Among 15 palladium-doped crystals, one is sought whose change in volume per atom is -0.612 % within 0.070 %. Calculations with EAM in LAMMPS 22 Jul 2025 are run on one candidate after another. We have the distance to the site's neighbours for all candidates from earlier calculations. They are listed here.

| candidate | crystal structure | defect | mean distance to neighbours (Å) |
|---|---|---|---|
| Cu3Au | Cu3Au type | Pd-doped, cell of 32 atoms | 2.64 |
| Ag | fcc | Pd-doped, cell of 27 atoms | 2.87 |
| CoCu | NiAs type | Pd-doped, cell of 36 atoms | 2.56 |
| CuAu3 | P4/mmm | Pd-doped, +1.5% biaxial strain in the (001) plane, cell of 32 atoms | 2.81 |
| AgAu3 | Cu3Au type | Pd-doped, cell of 32 atoms | 2.85 |
| AlPt3 | Cu3Au type | Pd-doped, cell of 32 atoms | 2.77 |
| FePt3 | P4/mmm | Pd-doped, cell of 32 atoms | 2.71 |
| CuPt7 | Fm-3m | Pd-doped, cell of 32 atoms | 2.74 |
| Ag3Au | P6_3/mmc | Pd-doped, cell of 24 atoms | 2.87 |
| NiCu | P4/mmm | Pd-doped, cell of 32 atoms | 2.57 |
| Ni7Pt | Fm-3m | Pd-doped, cell of 32 atoms | 2.56 |
| Ta | bcc | Pd-doped, cell of 32 atoms | 2.87 |
| Fe3Ni13 | P-6m2 | Pd-doped, cell of 48 atoms | 2.55 |
| Au | hcp | Pd-doped, cell of 36 atoms | 2.87 |
| Au3Pt5 | I4/mmm | Pd-doped, cell of 32 atoms | 2.80 |

We can use a trend seen before in palladium-doped crystals: a larger distance to the site's neighbours mostly comes with a smaller change in volume per atom. It points to the next candidate.

1. The first candidate is Pd-doped AlPt3. Its change in volume per atom comes out at -0.076 %.
2. That is too high, so next is a crystal with a larger distance to the site's neighbours. This is Pd-doped Ag, at 2.87 Å, and it gives -0.601 %.

This crystal meets the target, and we stop.